### Finding the biaxial strain in the (001) plane that gives BaCl2 (Pnma) a chosen mean nearest-neighbour distance

For BaCl2 (Pnma), a mean nearest-neighbour distance of 3.0522 Å is targeted, with a tolerance of 0.0010 Å. The biaxial strain in the (001) plane is varied, and each setting is calculated with PET-OMAD-S+D3(BJ) in UPET. Only the settings -3.6, -2.4, -1.2 and 0 % are accessible in the calculations.

The initial setting is 0 %. It gives 3.0571 Å.

The last result was too high. The correction follows from the fact that stretching a crystal usually moves its atoms apart. The next run was made at −1.2 %. This gave 3.0522 Å. The run at −1.2 % gives 3.0522 Å, which meets the target. In total, two runs were needed.